**Searching over the biaxial strain in the (001) plane for a wanted density in SnO2 (I4_1/amd)**

The target for SnO2 (I4_1/amd) is a density of 5.99 g/cm³, within 0.01 g/cm³. The setting to find is the biaxial strain in the (001) plane, and PBEsol calculations in VASP are used for it. Keep in mind that runs are restricted to -1.2, 0, +1.2 and +2.4 %.

We start at 0 % and get 6.05 g/cm³.

The value so far is too high. Since stretching a crystal usually lowers its density, the next setting to try is +1.2 %. It gives 5.99 g/cm³. That matches 5.99 g/cm³ within the tolerance, so no more runs are needed.